Using the pressure to reach a target lattice parameter a for Rb2Se (antifluorite)

Here we want to know what pressure brings the lattice parameter a of Rb2Se (antifluorite) to 7.953 Å, within a tolerance of 0.020 Å. Each step is a calculation with PET-OMAD-S using UPET 0.3.1. Keep in mind that runs can only be done at the following settings: 0, 1, 2 and 4 GPa.

To begin, a run at 2 GPa yields 7.681 Å. So far the value is too low. Since pressure usually shortens the lattice parameters, the next setting should lie on the side this points to, so we try 0 GPa. It gives 7.951 Å. This result is close enough to the target of 7.953 Å, and the search stops here after two runs.